**Searching among crystals of space group Immm for a target formation energy**

The aim is to find which of 15 crystals of space group Immm has a formation energy of −2.695 eV/atom, within 0.100 eV/atom. The formation energy is calculated for one candidate at a time with PBEsol in VASP.

For each candidate, the mean nearest-neighbour distance was already available from earlier calculations:

| candidate | mean nearest-neighbour distance (Å) |
|---|---|
| Ti4TaN5 | 2.11 |
| VW2N3 | 2.08 |
| NiIr2Si6 | 2.37 |
| MgZn3F8 | 2.01 |
| Ti2VC3 | 2.10 |
| Nb2VN3 | 2.12 |
| Hf2Nb2WN5 | 2.19 |
| Cu5Br2Cl3 | 2.51 |
| Rb2VAsP | 2.75 |
| TaNbRu2O8 | 2.00 |
| NbMo3 | 2.72 |
| Li2TiO3 | 1.97 |
| Ta2Nb3N5 | 2.16 |
| TaNb2C3 | 2.22 |
| YSc2Ga2N5 | 2.17 |

For crystals of space group Immm, earlier results show that a larger mean nearest-neighbour distance mostly goes with a higher formation energy, and the choice of candidates followed this trend. NiIr2Si6 is calculated first, with a result of −0.546 eV/atom. Too high, so a crystal with a smaller mean nearest-neighbour distance is tried: Li2TiO3, at 1.97 Å, which gives −2.728 eV/atom. This crystal meets the target within the tolerance, which ended the search after two runs.